Finding the share of Ni replaced by Cr that gives NiS (NiAs type) the wanted lattice parameter c

At which share of Ni replaced by Cr does the lattice parameter c of NiS (NiAs type) reach 5.080 Å, within 0.006 Å? We answer this with PBEsol calculations in VASP. The choice is restricted to the settings 0, 5.56, 8.33 and 16.67 %, since runs are possible at these values only.

At 5.56 %, the starting point, the result is 5.117 Å.
Since the result is too high and the direction is not yet known, a second run at 0 % is needed. It yields 5.079 Å.
That is within the tolerance, so the search stops here.
An interpolation between the runs places the exact value of 5.080 Å at roughly 0.15 %.